Calculations with PBEsol in Quantum ESPRESSO 7.5 were used to determine the biaxial strain in the (0001) plane at which TiSiC2 (P6_3mc) attains a band gap of 1.10 eV, within 0.01 eV. Only the settings -1.5, 0, +1.5 and +3 % are accessible in the present set of runs.

A first calculation at 0 % results in 1.12 eV. To establish a direction after this too-high value, we calculated at +1.5 %, obtaining 1.18 eV.

On the other side, at -1.5 %, the next calculation gives 1.10 eV, the previous step having gone the wrong way. Since this result is within the tolerance, no further runs were needed. In total, the search took three runs.